# Selection among crystals of three elements by volume per atom

A crystal is sought among 10 crystals of three elements whose volume per atom lies within 0.900 Å³ of 13.648 Å³. The candidates are calculated in turn with PBE, run in VASP 6.6.1. For all candidates the mean atomic mass is known in advance:

```json
[
  {"candidate": "Al5GaN6 (P31m)", "mean atomic mass (u)": 24.06},
  {"candidate": "HgPb2Te3 (Immm)", "mean atomic mass (u)": 166.30},
  {"candidate": "GeC2O6 (C222)", "mean atomic mass (u)": 21.41},
  {"candidate": "Mg3CdO4 (Cm)", "mean atomic mass (u)": 31.17},
  {"candidate": "YPt2Si2 (I4/mmm)", "mean atomic mass (u)": 107.05},
  {"candidate": "Al2AsP (Pmc2_1)", "mean atomic mass (u)": 39.96},
  {"candidate": "Ir4Si3Ge (Pm)", "mean atomic mass (u)": 115.72},
  {"candidate": "ZrFe4Si2 (P4_2/mnm)", "mean atomic mass (u)": 52.97},
  {"candidate": "Al3PtRh2 (Cmmm)", "mean atomic mass (u)": 80.31},
  {"candidate": "RbFeTe2 (C2/c)", "mean atomic mass (u)": 99.13}
]
```

For crystals of three elements, earlier results indicate that a higher mean atomic mass mostly goes with a larger volume per atom. The search uses this relation.

The first candidate is YPt2Si2. Its volume per atom comes out as 17.350 Å³.

A candidate with a lower mean atomic mass should bring the value down. The next one is RbFeTe2, whose mean atomic mass is 99.13 u, and it gives 36.273 Å³.

Against the rule of thumb, RbFeTe2 lies further from the target than the previous candidate. Factors other than the mean atomic mass also play a part. The search continues. Since the value exceeds the target, we turn to a crystal with a lower mean atomic mass, GeC2O6 (21.41 u). Its result is 10.738 Å³.

Joining the last two results by a straight line gives a mean atomic mass of about 30.27 u for the target. Among those left, Mg3CdO4 is closest, at 31.17 u, and it gives 13.316 Å³.

Its result lies within the tolerance, so this is the crystal that was looked for.